Out of 11 films with (110) faces, one with a surface energy of 1.3 J/m² is wanted, within 0.1 J/m². The surface energy of each candidate is calculated separately, with rigid-ion Morse in LAMMPS 22 Jul 2025. Previous calculations provide the mean nearest-neighbour distance for all candidates, summarised here.

```
candidate	crystal structure	film	mean nearest-neighbour distance (Å)
GeO2(110)	rutile	6.3 Å	1.7887
ZrTiO4(110)	C2/m	7.3 Å	1.9165
TiSnO4(110)	I4_1md	9.5 Å	1.9165
Li2SiO3(110)	Cmc2_1	9.2 Å	1.6743
MnO(110)	rock salt	7.9 Å	2.1630
BaSrO2(110)	P4/mmm	10.7 Å	2.6160
TiSiO4(110)	I4_1md	8.8 Å	1.7250
ZnO(110)	zinc blende	9.8 Å	1.9294
SnSiO4(110)	I4_1/amd	4.6 Å	1.7021
TiO2(110)	I4_1/amd	6.7 Å	1.8352
MgO(110)	zinc blende	16.3 Å	1.9666
```

Since earlier results for films with (110) faces mostly pair a larger mean nearest-neighbour distance with a lower surface energy, the mean nearest-neighbour distance of each candidate serves as a guide to its surface energy.

A first calculation for ZrTiO4(110) gives a surface energy of 1.5 J/m². Since the value is too high, the next choice is MgO(110), with a larger mean nearest-neighbour distance of 1.9666 Å. The result is 1.3 J/m². That value is close enough to 1.3 J/m², so this crystal is the one sought, found after two runs.